The volume per atom of MgZnO2 (P-4m2) depends on the biaxial strain in the (001) plane. The aim is a value of 12.25 Å³, within 0.01 Å³. The runs use PBE in GPAW. Calculations are available only at -1.2, 0, +1.2 and +2.4 %.

A first calculation at −1.2 % yields 12.18 Å³. A result that is too low calls for a change of setting. The change is chosen because stretching a crystal usually gives it more volume. 0 % is taken next. It yields 12.26 Å³.

The target of 12.25 Å³ is reached within the tolerance. The search ends after two runs. The runs interpolate to about −0.15 % for a value of exactly 12.25 Å³.